Locating the pressure that yields a desired lattice parameter a for In (I4/mmm)

For In (I4/mmm), we vary the pressure until the lattice parameter a matches 3.4207 Å to within 0.0200 Å, calculated with PET-OMat-S in UPET. Calculations are available only at 0, 2, 4 and 8 GPa.

The search begins at 0 GPa, with a result of 3.4946 Å. The value obtained so far is too high. It is known that pressure usually shortens the lattice parameters, so the search moves to 4 GPa and obtains 3.3694 Å. A straight line through the last two runs reaches the target at about 2.4 GPa. The nearest available setting, 2 GPa, gives 3.4236 Å. This lies within the tolerance, and the search ends after three runs.

For reference, each run is listed below in order of execution.

| pressure (GPa) | a (Å) |
|---|---|
| 0 | 3.4946 |
| 4 | 3.3694 |
| 2 | 3.4236 |